Matching of a target minimum optical phonon frequency within a set of crystals of space group I-4 that contain tellurium

Calculations with PBEsol in VASP 6.6.1 are used to find, among 12 crystals of space group I-4 that contain tellurium, a crystal whose minimum optical phonon frequency equals 41.78 cm⁻¹ to within 1.00 cm⁻¹. Only one candidate is calculated at a time.

For all candidates, the mean atomic mass is available beforehand. The values are listed below.

| candidate | mean atomic mass (u) |
|---|---|
| GaAgHg2Te4 | 136.15 |
| BeTeO4 | 33.43 |
| GaInHgTe4 | 127.93 |
| Al2HgTe4 | 109.28 |
| GaAuHg2Te4 | 147.28 |
| MgGaInTe4 | 102.75 |
| LiAl2AgTe4 | 84.90 |
| LiZnPTe4 | 87.67 |
| VAlTe4 | 98.05 |
| Cd5Te4Se | 115.14 |
| HfSnTe4 | 134.60 |
| Al2CdTe4 | 96.68 |

Earlier results for crystals of space group I-4 that contain tellurium show that those with a higher mean atomic mass mostly have a lower minimum optical phonon frequency. This was used to guide the choice of candidates.

The first candidate is Al2CdTe4, for which a minimum optical phonon frequency of 50.26 cm⁻¹ is obtained.

A crystal with a higher mean atomic mass is required because the result lies above the target. MgGaInTe4, with a mean atomic mass of 102.75 u, is calculated next and gives 50.07 cm⁻¹.

With the result above the target, Al2HgTe4 is selected next for its higher mean atomic mass of 109.28 u. This yields 41.98 cm⁻¹.

This is within the tolerance of the target, 41.78 cm⁻¹, and this crystal is therefore identified as the one sought. The search ended after three runs.